Selecting a crystal with a target formation energy from crystals that contain manganese

We searched 15 crystals that contain manganese for a crystal whose formation energy equals -1.764 eV/atom to within 0.100 eV/atom, calculating one candidate at a time with r2SCAN in the unnamed plane-wave code. For all candidates, the mean atomic mass had been determined previously. The values are listed below.

```
candidate,structure,mean atomic mass (u)
TiMnF6,R-3,27.1
MnZnF6,Fm-3m,29.3
MnInAgPd,F-43m,96.0
Mn4Co3Pt,P4/mmm,74.0
Mn2Pt3Ir3B2,P4mm,129.3
Li4Mn3FeAs4O16,Pm,28.7
MnPt3,Cu3Au type,160.0
MnAlCdAgO4,I-4,45.8
MnCd2Re5Ge4,Cmmm,125.1
MnCo3,Cu3Au type,57.9
Mn3Cd2Re3Ge4,Cmmm,103.2
La2MnCoO6,R-3,48.8
MnCo,CsCl type,56.9
La2MnNiO6,R-3,48.7
MnCo5Pt2,I4/mmm,92.5
```

Candidates were selected using the trend found earlier for crystals that contain manganese: a higher mean atomic mass mostly came with a higher formation energy. The initial candidate, MnCd2Re5Ge4, gave a formation energy of 0.309 eV/atom. The result was too high, so a crystal with a lower mean atomic mass was chosen next: MnCo3, with a mean atomic mass of 57.9 u. It gave -0.002 eV/atom. Since the value exceeded the target, the next candidate had a lower mean atomic mass. This was Li4Mn3FeAs4O16 (28.7 u), which gave -1.805 eV/atom. This crystal was therefore the one sought, and the search ended.